We want to find the pressure at which AlGa5PN5 (P3m1) has a density of 5.55 g/cm³, within 0.02 g/cm³. The runs are done with PBEsol in VASP. Keep in mind that calculations are available only at 0, 4, 8 and 16 GPa, so the answer has to be one of these settings.

The calculation at 0 GPa comes out at 5.30 g/cm³. So far the result is too low. Recall that pressure raises the density. Following that, we try 8 GPa next and obtain 5.55 g/cm³. That is close enough to the target of 5.55 g/cm³, and the search ends after two runs.